### Locating the strain along [0001] under uniaxial stress that yields the required density in Ga3InTe2Se2 (P3m1)

Runs with PBE+D3(BJ) in GPAW are used to determine the strain along [0001] under uniaxial stress at which Ga3InTe2Se2 (P3m1) has a density of 5.385 g/cm³, within 0.008 g/cm³. Results can only be obtained for -2, -1, 0, +1 and +2 %.

The search begins at 0 %, which gives 5.422 g/cm³.

At this stage the result is too high. It is known that stretching a crystal usually lowers its density, so the search moved to +1 %, which gave 5.385 g/cm³.

As this is within the tolerance around the target, the search ends.